**Determination of the thickness of a film with (010) faces that gives OsP2 (Pnnm) a prescribed ionisation energy**

The ionisation energy of OsP2 (Pnnm) depends on the thickness of a film with (010) faces. The setting at which it reaches 5.348 eV, within 0.020 eV, is located here by calculations with PBE in CP2K. All structures used here were first relaxed with r2SCAN. The available settings are restricted to 5.9, 8.8, 11.8 and 14.7 Å, and no intermediate values can be computed.

At 8.8 Å, the starting point, the result is 5.235 eV. As the result is too low and its dependence on the setting is not yet known, a second run is carried out at 11.8 Å. The value obtained is 5.346 eV. This value lies within the tolerance, so no further runs are needed.